This section determines the biaxial strain in the (100) plane at which ScAlN2 (P4/mmm) attains a density of 4.234 g/cm³, within 0.008 g/cm³, using PBEsol calculations carried out in GPAW 26.7.0. Calculations are available at -0.8, 0, +0.8 and +1.6 % and at no other settings.

The search opens with a run at +0.8 %, which gives 4.127 g/cm³. The value so far is too low. Since stretching a crystal usually lowers its density, the next setting is 0 %, which gives 4.180 g/cm³.

The linear estimate from the last two runs is about −0.82 %, and the nearest available setting, −0.8 %, yields 4.233 g/cm³. Here the result agrees with the target of 4.234 g/cm³ to within the tolerance, and the search closes after three runs.